Which of 16 crystals of space group P-6m2 reaches a formation energy of −2.28 eV/atom within 0.07 eV/atom? I address this with PBE calculations in VASP, one candidate after another. The table gives the mean nearest-neighbour distance of every candidate, as obtained in earlier calculations.

| candidate | mean nearest-neighbour distance (Å) |
|---|---|
| MgVAsP | 2.52 |
| HfGaN2F | 1.99 |
| GaAg2Sn | 2.85 |
| MnZnAl9W | 2.64 |
| TiGeO4 | 1.78 |
| ZrTi6CrC4 | 2.24 |
| BaMn2CdO6 | 2.08 |
| TaWB4 | 1.95 |
| ZrHfMo2N4 | 2.21 |
| Sc2Zr2GaIn | 2.91 |
| Be3TlBi2P | 2.47 |
| Ru6GePb | 2.73 |
| Rb4CuAsBr3 | 3.19 |
| ZrWB4 | 1.98 |
| In2CdGeO6 | 2.02 |
| Hf2NCl | 2.42 |

Among crystals of space group P-6m2, a larger mean nearest-neighbour distance has mostly gone with a higher formation energy in earlier results, and I rely on this to choose among the candidates.

For the first candidate, In2CdGeO6, the calculation gives −1.29 eV/atom.

The result exceeds the target. I therefore choose TiGeO4, whose mean nearest-neighbour distance is smaller at 1.78 Å, and obtain −2.26 eV/atom.

This crystal is the one sought, as its value is close enough to −2.28 eV/atom to meet the tolerance.